The formation energy of 9 crystals of space group I4/mmm that contain lead is calculated one by one with PBEsol (Quantum ESPRESSO) until one reaches -0.29 eV/atom within 0.07 eV/atom. Earlier calculations give the following mean nearest-neighbour distance for the candidates.

```
candidate   mean nearest-neighbour distance (Å)
Zr2Pb3S7                                  2.598
Pb3SeS2                                   2.944
Pb4TeSe2S                                 2.998
Sc3Pb                                     3.053
Ta2PbBi2O9                                2.103
Ca2PbO4                                   2.108
Na2PbO2                                   2.247
Sn4PbS5                                   2.843
BaZrNbPbO6                                2.200
```

The choice of candidates relies on earlier results for crystals of space group I4/mmm that contain lead, in which a larger mean nearest-neighbour distance has mostly come with a higher formation energy.

First candidate: Ca2PbO4. Formation energy: -1.98 eV/atom. This is too low, so the next candidate has a larger mean nearest-neighbour distance: Sn4PbS5, with 2.843 Å. It gives -0.48 eV/atom. Estimate by straight line: mean nearest-neighbour distance ≈ 2.936 Å. Next Pb3SeS2 (2.944 Å): -0.55 eV/atom. Against the heuristic: Pb3SeS2 is further from the target. Mean nearest-neighbour distance is not all that counts. Continuing. To bring the result up, Sc3Pb is calculated next, with a larger mean nearest-neighbour distance of 3.053 Å. It gives -0.32 eV/atom. This crystal fits. No further candidates checked.